**The bulk modulus of crystals of three elements and a search for a target value**

We look for a bulk modulus of 177 GPa, within 10 GPa, among 11 crystals of three elements. The bulk modulus is calculated with PBE in the unnamed plane-wave code, one candidate at a time. From earlier calculations, each candidate has a known volume per atom. The table collects them.

| candidate | structure | volume per atom (Å³) |
|---|---|---|
| TaV2B6 | R-3m | 8.4 |
| TaW2N3 | P-6m2 | 10.5 |
| TaWS8 | P422 | 18.8 |
| AgInTe2 | I-42d | 35.1 |
| RuMoN2 | R-3m | 9.9 |
| In3SbP2 | I-4m2 | 29.6 |
| Y3ScAu4 | Im-3m | 22.6 |
| Si4PbC5 | R3m | 12.0 |
| Sn4Te3S5 | R3m | 28.5 |
| Sc3BN4 | I4/mmm | 10.6 |
| AlIn2As3 | P3m1 | 27.5 |

Earlier results for crystals of three elements show that those with a larger volume per atom mostly have a lower bulk modulus. We use this to guide the choice.

First candidate: TaWS8. Its bulk modulus is 72 GPa.

We are below the target. So we look for a smaller volume per atom. TaW2N3, at 10.5 Å³, gives 361 GPa.

That is too high. So next we pick a crystal with a larger volume per atom: Si4PbC5, at 12.0 Å³. It gives 177 GPa.

This is the crystal we were looking for.